Among 15 crystals that contain indium, we looked for one with a band gap of 1.889 eV, within 0.080 eV. The band gap was calculated with HSE06 in the unnamed code, candidate by candidate. We did not relax the structures here. That had been done earlier with r2SCAN.

The mean atomic mass was already known for every candidate. It is listed below.

```
candidate     structure  mean atomic mass (u)
InTlS2           I4/mcm                 95.83
Ga2InSb2P          P3m1                 88.13
Al2InB3SbAs5         Cm                 58.13
GaIn3N4          P6_3mc                 58.78
InAuTe2             R3m                141.75
In3Ru2Pb           Pmmm                125.63
LaInO            P4/nmm                 89.91
GaInTe2            I222                109.94
Sc3GaInN5           R3m                 38.94
In2AuPd2           P3m1                127.89
InMoO4             Cmmm                 45.79
AlGa2InSbAs3         Cm                 78.47
Al3GaInAs5          R3m                 64.01
LiInTe2            P3m1                 94.24
ScInCu         P6_3/mmc                 74.44
```

For crystals that contain indium, earlier data linked mean atomic mass and band gap. A higher mean atomic mass mostly came with a smaller band gap. That guided which candidate we tried.

A first calculation on GaIn3N4 gave a band gap of 1.110 eV.

The result was below the target. We chose Sc3GaInN5, whose mean atomic mass was lower at 38.94 u. It gave 2.218 eV.

We drew a straight line through the last two results. It reached the target at a mean atomic mass of about 44.83 u. The closest remaining candidate was InMoO4 (45.79 u). It gave 1.944 eV.

This was the one. It met the target of 1.889 eV, and the search ended after three runs.